Tuning the volume per atom of Ti5C2N3 (R-3m) by biaxial strain in the (0001) plane

The target was a volume per atom of 10.108 Å³ for Ti5C2N3 (R-3m), with a tolerance of 0.030 Å³, and the setting to find was the biaxial strain in the (0001) plane. All runs used MACE-MPA-0 in MACE. Runs were possible at -2, -1, 0, +1 and +2 % and at no other settings.

My first run was at 0 %. It gave 9.833 Å³. Since stretching a crystal usually gives it more volume and the current value was too low, the next run went to +2 %. That run gave 10.103 Å³. So the answer was +2 %, where the value came out at 10.103 Å³. In total the search needed two runs.